Target: formation energy of −2.554 eV/atom ± 0.100 eV/atom among 13 crystals that contain germanium. Candidates are calculated one by one with PBE in Quantum ESPRESSO 7.5.

Known volumes per atom of the candidates, from earlier calculations:

| candidate | structure | volume per atom (Å³) |
|---|---|---|
| GeSnO3 | Amm2 | 13.924 |
| SiGeSn2C2N8 | Pm | 11.407 |
| PdMoGe | P4/nmm | 16.124 |
| MnGeO4 | Cmmm | 9.651 |
| Ge2PbSe3 | P-3m1 | 25.012 |
| W2Ge | I4/mcm | 15.587 |
| Y2Al2SiGe | Amm2 | 20.077 |
| Hf2SiGeO8 | I-4 | 10.216 |
| PdPt3Ge4 | Pm | 16.754 |
| CsKGeH6O6 | R3 | 11.777 |
| ZrGe2SnO6 | Fm-3m | 13.682 |
| ZrHfGe2O8 | I-4 | 10.688 |
| Ge4TeSe3 | R3m | 25.046 |

For crystals that contain germanium, earlier results link volume per atom and formation energy: where the volume per atom is larger, the formation energy is mostly higher as well. This sets the order of the search.

Starting with Ge4TeSe3: −0.179 eV/atom. To bring the value down, ZrGe2SnO6 is chosen for its smaller volume per atom (13.682 Å³). Result: −1.531 eV/atom. Above target. Next is Hf2SiGeO8, with a smaller volume per atom of 10.216 Å³: −2.802 eV/atom. From the last two results on a straight line, the target lies at about 10.892 Å³ in volume per atom. The run on ZrHfGe2O8 (10.688 Å³) gives −2.555 eV/atom. That is within the tolerance around the target of −2.554 eV/atom, so this crystal is the answer. The search took four runs.